A search among crystals of four elements for a given minimum direct gap

This search looks among 12 crystals of four elements for one with a minimum direct gap of 6.500 eV, within 0.200 eV. Candidates are calculated one by one with PBE0 in Quantum ESPRESSO 7.5. Before these calculations, the structures had been relaxed with PBEsol.

The mean atomic mass is known for all candidates. It is listed below.

```
candidate  structure  mean atomic mass (u)
K2HBrO        P2_1/m                  35.0
MgCdHgS3        P3m1                  72.2
Ba2HfTiO6     P4/mmm                  59.7
LaLuAl2O6        R32                  46.4
Y2ScAlO6         R-3                  34.6
MgZnHgS3        P3m1                  64.4
Ba2LiBrO6      Fm-3m                  45.7
TaNb2VO10         Cm                  41.3
BaCaTi2O6      Fm-3m                  36.9
BaCaHf2O6      Fm-3m                  63.0
KBa2BrO6       Fm-3m                  49.0
MgBeHgS3        P3m1                  55.0
```

We choose candidates using a trend in earlier results for crystals of four elements. In these, the minimum direct gap is mostly smaller when the mean atomic mass is higher.

1. We start with BaCaTi2O6, which gives 4.054 eV.
2. The value falls short of the target. Y2ScAlO6, whose mean atomic mass is lower at 34.6 u, is calculated next. It gives 6.939 eV.
3. The value exceeds the target. K2HBrO, whose mean atomic mass is higher at 35.0 u, is calculated next. It gives 5.954 eV.

The search ends without a match. From the results so far and the search rule, the wanted crystal should have a mean atomic mass between 34.6 u and 35.0 u. No untried candidate lies in that range. The closest result was that of Y2ScAlO6, at 6.939 eV.